**Search over biaxial strain in the (100) plane for a target density in TiMoN2 (Cc)**

Our aim was to locate the biaxial strain in the (100) plane at which TiMoN2 (Cc) has a density of 7.261 g/cm³, allowing a deviation of 0.010 g/cm³, and we did this through a series of PET-OMat-S calculations in UPET. Only the settings -1.5, -0.75, 0, +0.75 and +1.5 % were available for runs, and no values between them have been computed.

Our starting point was 0 %, where the calculation gave 7.136 g/cm³. Since stretching a crystal usually lowers its density, and the value found so far was too low, the search shifted to -1.5 %, where the result was 7.254 g/cm³. That is close enough to the target of 7.261 g/cm³, and no further runs were needed.